Target: an in-plane stress of −0.67 GPa for GaCuTe2 (I-42d), within 0.10 GPa, reached by adjusting the biaxial strain in the (001) plane. Method: r2SCAN+D3(BJ)-ATM, in the unnamed code. Within this protocol, a run can be made at each of -1.6, -0.8, +0.8 and +1.6 %, and at no setting outside this list.

Starting at +0.8 %, the result is 0.58 GPa. So far the result is too high. It is known that more stretching needs more tensile stress. The search therefore continues with −1.6 %, and the calculation returns −1.34 GPa. The last two runs, joined by a straight line, point to roughly −0.76 %. The closest setting that can be used is −0.8 %, and it yields −0.66 GPa. The result lies close enough to the target of −0.67 GPa, and the search stops after three runs.